Question: which of 12 crystals of space group P4/mmm has a mean nearest-neighbour distance of 2.767 Å, within 0.030 Å? The mean nearest-neighbour distance is calculated with SCAN in VASP, one candidate at a time.

Each candidate's mean atomic mass is known beforehand and listed below.

| candidate | mean atomic mass (u) |
|---|---|
| Pb2SeS | 131.36 |
| GaTlSb2 | 129.41 |
| Ba2LaNbO6 | 60.25 |
| FeCo3 | 58.16 |
| BaZrSeO2 | 67.90 |
| MgPbSe2 | 97.36 |
| Ga2TeS | 74.78 |
| FePt | 125.46 |
| TiAl5Co | 34.53 |
| Al2TeS | 53.41 |
| Sn2TeS | 99.27 |
| CaZrSeO2 | 48.45 |

Since a higher mean atomic mass has mostly meant a larger mean nearest-neighbour distance for crystals of space group P4/mmm in earlier results, the next candidate is picked by its mean atomic mass.

CaZrSeO2 comes first. Its mean nearest-neighbour distance is 2.358 Å.

Since the result falls short of the target, the next candidate is chosen with a higher mean atomic mass. This is Sn2TeS, with a mean atomic mass of 99.27 u, and its calculation yields 3.050 Å.

A straight line through the last two results puts the target at a mean atomic mass of about 78.49 u. Of those left, Ga2TeS comes nearest (74.78 u) and gives 2.775 Å.

The result meets the target of 2.767 Å, which ends the search with this crystal.